The question addressed here is which strain along the line at right angles to a shortest lattice vector under uniaxial stress yields an electron affinity of 4.265 eV for MnCdCl4 (single layer), within 0.004 eV. It is answered by PBE calculations in SIESTA 5.4.2. Only the settings -2, -1, 0, +1 and +2 % could be sampled in the runs.

The search is started at -2 %, which yields 4.181 eV. A value that was too low was obtained at the extreme setting used first, so that only one side of the range was left to be searched. The calculation with 0 % gave 4.224 eV.

A straight line through the last two results reaches the target at about +1.9 %. The nearest available setting, +2 %, gives 4.265 eV. This meets the target: at +2 %, 4.265 eV is obtained.